Which of the films with (001) faces has the wanted electron affinity?

We search 12 films with (001) faces for an electron affinity of 3.2 eV, within 0.1 eV, calculating one candidate at a time with r2SCAN in the unnamed code. Previous calculations supply the band gap for all candidates, which the table shows.

| candidate | crystal structure | film | band gap (eV) |
|---|---|---|---|
| Ge(001) | diamond | 7.1 Å, H-capped | 1.900 |
| Ca2PN3(001) | Cmce | 11.2 Å | 2.928 |
| ZnSb(001) | Pbca | 12.1 Å | 0.495 |
| BaO2(001) | I4/mmm | 3.4 Å | 3.168 |
| LaBiO4(001) | C2/c | 8.3 Å | 1.197 |
| ZrTiO4(001) | P2/c | 10.2 Å | 2.740 |
| Sr5TeSe4(001) | I4/m | 12.6 Å | 2.614 |
| KAgSiO3(001) | C2/c | 10.0 Å | 2.534 |
| MgH2(001) | rutile | 4.5 Å | 3.699 |
| GaInO3(001) | C2/m | 17.7 Å | 1.127 |
| SrMoO4(001) | I4_1/a | 6.1 Å | 4.267 |
| Li2HIO(001) | Pnma | 9.7 Å | 4.394 |

The choice follows a trend seen in earlier results for films with (001) faces. Those with a larger band gap mostly have a smaller electron affinity.

Our first choice, LaBiO4(001), yields 4.7 eV. Too high. A larger band gap should help, so we try KAgSiO3(001) (2.534 eV) and get 1.5 eV. A linear estimate from the last two results points to a band gap of about 1.824 eV. We take Ge(001), at 1.900 eV the closest remaining candidate, and obtain 3.2 eV. This is the crystal we are looking for, so the search stops here.